At which biaxial strain in the (0001) plane does Ti3AlC2 (P6_3/mmc) have a volume per atom of 12.240 Å³, within 0.020 Å³? To be answered by PBEsol calculations in VASP. Runs are available only at -1, -0.5, 0, +0.5 and +1 %.

Run 1, at 0 %: 12.435 Å³.

-0.5 % was chosen next because stretching a crystal usually gives it more volume and the value so far is too high. It gives 12.340 Å³.

A line through the last two results gives about -1.03 %. Nearest setting is -1 %, result 12.246 Å³.

The result is close enough to 12.240 Å³. Search ends.